We want to find the biaxial strain in the (0001) plane at which HfSiC2 (R3m) has a mean nearest-neighbour distance of 1.982 Å, to within 0.001 Å, using SevenNet-l3i5+D3(BJ) in SevenNet 0.13.0. The calculations can only be carried out at -3, -1.5, 0, +1.5 and +3 %, so the answer has to come from among these settings.

A first run at 0 % comes out at 1.973 Å. Our current value is too low. Physics points the way here: stretching a crystal usually moves its atoms apart. Following that, we moved to +3 % and obtained 1.982 Å. That is close enough to the target of 1.982 Å, and no further runs are needed.